# Finding a suitable longitudinal speed of sound among crystals of space group P-62m

The aim is to find, among 9 crystals of space group P-62m, a crystal with a longitudinal speed of sound of 6.30 km/s, allowing 0.10 km/s. Calculations with PBEsol in VASP are done for one candidate after another. Earlier calculations provide the volume per atom for all of the candidates, summarised in the table that follows.

| candidate | volume per atom (Å³) |
|---|---|
| SrSb | 35.98 |
| ScPdSi | 16.01 |
| Zr3Al3Cu2Pt | 16.65 |
| SrAs | 29.95 |
| NaSrP | 24.75 |
| SrP | 27.52 |
| Mg4AsBr3Cl2 | 26.32 |
| Ti3Co3Si2Ge | 12.83 |
| Ta5NbN6 | 11.24 |

Among crystals of space group P-62m, a larger volume per atom has mostly gone together with a lower longitudinal speed of sound in earlier results, and the search makes use of this. A first calculation on Ta5NbN6 yields 6.64 km/s. As the value is too high, the next candidate should have a larger volume per atom. For Ti3Co3Si2Ge, with 12.83 Å³, the calculation gives 7.15 km/s. The result for Ti3Co3Si2Ge moved away from the target, against the rule of thumb, so the volume per atom is evidently not all that matters. The search continues. Being above the target, this result leads us to Zr3Al3Cu2Pt, which has a larger volume per atom of 16.65 Å³. The calculation returns 5.71 km/s. A linear estimate from the last two results suggests a volume per atom near 15.08 Å³. The closest remaining candidate is ScPdSi, with 16.01 Å³, which yields 6.24 km/s. This crystal is therefore the one being looked for, and the search stops.